Our task concerns Ba2HfTiO6 (P4/mmm). We look for the strain along [100] under uniaxial stress at which its volume per atom is 13.26 Å³, within 0.01 Å³. The calculations use PBEsol and run in the unnamed plane-wave code. Keep in mind that only a few settings are available. They are -3.6, -2.4, -1.2 and 0 %.

At 0 %, the first calculation yields 13.43 Å³. The current value is too high. Here the physics helps, since stretching a crystal usually gives it more volume. The next setting is therefore -2.4 %. It gives 13.26 Å³. This value lies within the tolerance. The search ends after two runs.